### Target density in crystals that contain germanium: candidate search

Which of 12 crystals that contain germanium has a density of 5.0 g/cm³, within 0.1 g/cm³? The density is calculated with r2SCAN+D3(BJ) in VASP for one candidate at a time. Candidates and their known mean atomic mass:

| candidate | mean atomic mass (u) |
|---|---|
| GeSn3S8 (P2/m) | 57 |
| Ge2CO2 (I-4m2) | 38 |
| GeSn3Se4S4 (P1) | 73 |
| GeSeS (C2/m) | 61 |
| GeSn2Se6 (P-31m) | 87 |
| SiGe7 (Amm2) | 67 |
| Si3GeO8 (P3) | 24 |
| ZnGeH6 (R-3) | 18 |
| GeSe2 (C2/c) | 77 |
| GeSiC2 (P3m1) | 31 |
| MgGeO3 (R-3) | 29 |
| GeSn2Se6 (C2/m) | 87 |

For crystals that contain germanium, earlier results indicate that mean atomic masses and densities mostly rise together. Candidates are chosen accordingly.

Starting with GeSn2Se6 (P-31m), the calculation gives 5.7 g/cm³.

A candidate with a lower mean atomic mass should bring the value down. The next one is SiGe7, whose mean atomic mass is 67 u, and it gives 5.0 g/cm³.

This crystal satisfies the search for 5.0 g/cm³. Total: two runs.